Which of 15 crystals that contain germanium had a band gap of 0.17 eV, within 0.03 eV? To find out, we calculated the band gap of one candidate at a time, using rev-vdW-DF2 in VASP 6.6.1. The structures used here came from an earlier relaxation with rVV10. Before starting, we collected the known mean atomic mass of each candidate in a table.

```
candidate  structure  mean atomic mass (u)
Ge2Pb3          R-3m                   153
ZnGeSn2O4         Pm                    55
Lu2Ge2O5       P-3m1                    64
Si2GeSnC2       P3m1                    45
ZnGeSn2O4     P4/nmm                    55
GaGeSbTe4        R3m                   111
ZnGe2SnO4       Pmm2                    49
ScGeSbTe4        R3m                   107
Y2Ge2O5        P-3m1                    45
In2Ge2O5       P-3m1                    51
In3Ge2          R-3m                    98
GePb2C2          R3m                   102
Ga2GeTe4         R3m                   103
Ga3Ge2          R-3m                    71
Sc2GeTe4        R-3m                    96
```

Our choice was guided by earlier results for crystals that contain germanium. In those, a higher mean atomic mass had mostly come with a smaller band gap.

We started with ZnGe2SnO4. Its band gap was 1.33 eV.

We were above the target. Following the rule of thumb, we tried Ge2Pb3, whose mean atomic mass of 153 u is higher. The result was 0.00 eV.

The result was below the target. We therefore picked ScGeSbTe4, with a lower mean atomic mass of 107 u, and got 0.17 eV.

Since this matched the target of 0.17 eV closely enough, we had found the crystal we wanted.